We want to find, among 10 crystals of three elements, one with a longitudinal speed of sound of 3.829 km/s give or take 0.100 km/s. Each candidate is calculated in turn using VASP 6.6.1 with PBE. The following table gives the mean atomic mass of each candidate, known before the search starts.

| candidate | structure | mean atomic mass (u) |
|---|---|---|
| GeSnO4 | F-43m | 42.56 |
| Sn2TeS | P4/mmm | 99.27 |
| GaInAs2 | P-4m2 | 83.60 |
| Mg4SnN4 | P-43m | 30.22 |
| Mg2PbO4 | spinel | 45.69 |
| DyPtBi | half-Heusler | 188.85 |
| GaCd2Ni3 | P4/mmm | 78.44 |
| Mg2SnO4 | spinel | 33.05 |
| GeSnO3 | cubic perovskite | 47.87 |
| GaIn2P3 | P3m1 | 65.38 |

Previous results for crystals of three elements show longitudinal speed of sound mostly decreasing as mean atomic mass increases, so the candidates are chosen with that in mind.

We start with GeSnO3, which gives 6.458 km/s.

Above target. Going to a higher mean atomic mass, we calculate Sn2TeS (99.27 u) and get 3.796 km/s.

Since the value is within the tolerance, this is the crystal the search was meant to find.